The aim was to find which of 11 crystals of space group P3m1 had an effective hole mass of 0.27 mₑ, within 0.02 mₑ. The effective hole mass was calculated with LAK in VASP, one candidate at a time. Structural relaxation had been carried out earlier with a different method, PBEsol.

Before the search, the band gap of each candidate was known from earlier calculations. The values were these.

| candidate | band gap (eV) |
|---|---|
| AlIn2AsP2 | 1.62 |
| AlBN2 | 5.18 |
| ScGaInN3 | 2.39 |
| Cd6TeS5 | 0.32 |
| Cd5HgTeSe5 | 0.31 |
| Al7GaN8 | 4.50 |
| AuBiO2 | 1.17 |
| Si5SnC6 | 1.63 |
| Cd5HgSeS5 | 1.17 |
| Zn6TeS5 | 1.00 |
| Al7InN8 | 2.11 |

The choice of candidates followed earlier results for crystals of space group P3m1, in which a larger band gap mostly came with a larger effective hole mass.

1. The first candidate, Al7GaN8, gave an effective hole mass of 0.81 mₑ.
2. The result exceeded the target, and Si5SnC6, whose band gap was 1.63 eV, was chosen for its smaller band gap. It gave 0.63 mₑ.
3. The value lay above the target. Cd5HgTeSe5, with a smaller band gap of 0.31 eV, was calculated next and gave 0.27 mₑ.

The result matched the target of 0.27 mₑ within the tolerance, so this crystal was the one sought.